The task is to find the share of In replaced by Mg for which the volume per atom of In3Sn (Cmmm) equals 24.6 Å³, allowing 0.2 Å³. Runs are done with PBEsol in SIESTA 5.4.2. Calculations are limited to the settings 0, 33.3, 66.7 and 100 %.

At 66.7 % the result is 23.1 Å³. The value is too low, but a single run gives no direction. Tried 100 % next and got 22.7 Å³. The value moved the wrong way. Switched to the opposite side, 33.3 %, which gives 24.7 Å³. This is close enough to 24.6 Å³, so the search ends here, after three runs.

For reference, the full list of runs, in the sequence they were done:

| share replaced (%) | volume per atom (Å³) |
|---|---|
| 66.7 | 23.1 |
| 100 | 22.7 |
| 33.3 | 24.7 |